The question here is which of the 11 crystals that contain phosphorus comes to a mean nearest-neighbour distance of 1.7879 Å, to within 0.0300 Å. Calculations are done one candidate at a time, with PBE in VASP.

The candidates and their previously known mean atomic mass are listed here.

| candidate | structure | mean atomic mass (u) |
|---|---|---|
| In3SbP2 | Cc | 88 |
| Ta3NbP4 | P3m1 | 95 |
| Ga3Sb2P | I4/mmm | 81 |
| AlBP2 | P3m1 | 25 |
| Al4As3P | P-43m | 45 |
| AlIn2Sb2P | C2/m | 89 |
| CsLaP2O7 | P4/mmm | 41 |
| BaCd2AsP | P4mm | 94 |
| B5SbP6 | Cm | 30 |
| PClF4 | P4/nmm | 24 |
| LiLaPbP2 | Pmmm | 83 |

Among crystals that contain phosphorus, a higher mean atomic mass has mostly gone with a larger mean nearest-neighbour distance in earlier results. The search used this as a guide.

The first candidate is Al4As3P, with a mean nearest-neighbour distance of 2.4343 Å. Too high. Moving to a lower mean atomic mass, the search takes PClF4, at 24 u, which returns 1.7760 Å. As this is close enough to the target of 1.7879 Å, no further crystals were examined.